The aim is to find the biaxial strain in the (001) plane at which TaAlO4 (C2/m) has an effective electron mass of 1.106 mₑ, to within 0.007 mₑ. The runs use PBEsol in VASP 6.6.1. We can only run the calculations at -3.6, -2.4, -1.2 and 0 %.

The first run, at 0 %, gives 1.196 mₑ. The value from the first run, made at the extreme setting, is too high. With only one direction left, we take -1.2 % next. The result is 1.143 mₑ. Following a straight line through the two latest results, the target should lie near -2.0 %. The run at -2.4 %, the nearest setting, gives 1.103 mₑ. This meets the target of 1.106 mₑ within the tolerance. The search is complete.

The table below lists all runs described above, in the order in which they were made.

| strain (%) | electron mass (mₑ) |
|---|---|
| 0 | 1.196 |
| -1.2 | 1.143 |
| -2.4 | 1.103 |